The task is to find, among 9 crystals that contain sulfur, one whose band gap is 1.360 eV to within 0.080 eV. Each candidate is calculated in turn with PBE+D3(BJ) in ABINIT. The atomic positions and cell shapes come from an earlier relaxation with PBEsol. The following table gives the known mean atomic mass of each candidate.

| candidate | mean atomic mass (u) |
|---|---|
| Ba2SeSO6 (Pm) | 48.17 |
| MgZn2CdSe2S2 (P2) | 61.19 |
| ZnS (R3m) | 48.72 |
| Cd2HgS3 (P3m1) | 86.93 |
| Zn3CdSe2S2 (Cmm2) | 66.33 |
| Mg3SeS2 (I-4m2) | 36.00 |
| Cd3SeS2 (I-4m2) | 80.05 |
| Mg3CdSe2S2 (Cmm2) | 50.92 |
| ZnS (wurtzite) | 48.72 |

Among crystals that contain sulfur, a higher mean atomic mass mostly goes with a smaller band gap, according to earlier results. This helps us choose the next candidate.

We start with ZnS (R3m). The calculation gives 2.252 eV. Since the value is too high, we look for a higher mean atomic mass. MgZn2CdSe2S2, at 61.19 u, gives 1.627 eV. A straight line through the last two results puts the target at a mean atomic mass of about 66.52 u. Of the remaining crystals, Zn3CdSe2S2 comes nearest (66.33 u), and it gives 1.331 eV. That matches the target of 1.360 eV, and the search is complete.